A worked example: strain along [100] under uniaxial stress and the uniaxial stress of Li2Al2SiGe3O12 (P1)

Our question: at what strain along [100] under uniaxial stress does the uniaxial stress of Li2Al2SiGe3O12 (P1) reach 2.7 GPa, within 0.3 GPa? We answer it with PBE calculations in VASP 6.6.1. The answer must come from the settings we can actually run. Those are -1.6, -0.8, +0.8 and +1.6 %, and only those.

First try: -1.6 %. This gives -2.6 GPa. Physics tells us that more stretching needs more tensile stress. The value is too low, so we step to -0.8 %. The result is -1.3 GPa. Draw a straight line through the last two runs. It reaches the target at about +1.66 %. The nearest available setting is +1.6 %. It gives 2.6 GPa. That meets the tolerance. No further runs are needed.